Aim: find the number of layers at which GeS (Pnma) has an electron affinity of 3.57 eV, within 0.01 eV, using rev-vdW-DF2 in Quantum ESPRESSO 7.5. The only available settings are 1, 2, 3 and 4 layers.

The first run, at 3 layers, gives 3.77 eV. Too high. One run gives no direction, so the second is at 4 layers, giving 3.82 eV. The last step went the wrong way, so the next run is on the other side, at 2 layers: 3.71 eV. Still short of the target, the search goes further to 1 layer: 3.57 eV. With this result inside the tolerance, the search is complete.

Below are all runs from this page, in the order they were made.

```json
[
  {"layers": 3, "electron affinity (eV)": 3.77},
  {"layers": 4, "electron affinity (eV)": 3.82},
  {"layers": 2, "electron affinity (eV)": 3.71},
  {"layers": 1, "electron affinity (eV)": 3.57}
]
```